**Search over biaxial strain in the (001) plane for the minimum optical phonon frequency of NaLiSe (half-Heusler)**

Target: minimum optical phonon frequency of 190 cm⁻¹ for NaLiSe (half-Heusler), within 1 cm⁻¹. Setting to vary: biaxial strain in the (001) plane. Calculations with PBE in VASP. Settings are limited to -2.25, -1.5, -0.75 and 0 %. Other values cannot be run.

First calculation at -2.25 % gives 196 cm⁻¹.

The first run used the setting at one end of the range. Its value was too high. Only settings on one side are left, so -1.5 % is next. It gives 193 cm⁻¹.

A line through the last two points hits the target near -0.75 %. Closest option is -0.75 %. Got 190 cm⁻¹.

That is within the tolerance. We stop here.